### A search among crystals that contain tantalum for a chosen volume per atom

This search looks among 12 crystals that contain tantalum for a volume per atom of 11.6 Å³ within 0.2 Å³. Candidates are taken one by one, and each is calculated with MACE-MPA-0 in MACE 0.3.16. The following table lists the candidates together with their known mean atomic mass.

```
candidate,mean atomic mass (u)
TaSiGe (I4mm),93.9
LuSc5Ta2O14 (C2),44.8
TiTaGe2O6 (P4/mmm),47.0
TaNbRu2O8 (Immm),50.3
Zr2TiTaSi8 (P2),53.0
Ta2NbCo2Cu (I4/mmm),106.0
Ta5CN4 (R-3m),97.3
MgTa2O6 (C2/m),53.6
TaAlCoRu (P4mm),92.0
TaSn (P6_3/mmc),149.8
Ta5NbAs2P4 (Cm),105.9
TaCo6SiGe (P-6),70.6
```

For crystals that contain tantalum, earlier results suggest that the volume per atom is mostly larger where the mean atomic mass is higher. We use this as a guide.

1. The search begins with Ta5NbAs2P4, for which the volume per atom is 16.1 Å³.
2. The result is too high. Going to a lower mean atomic mass leads us to TaCo6SiGe (mean atomic mass 70.6 u), with a result of 11.8 Å³.

With this result inside the tolerance, the search stops here, after two runs.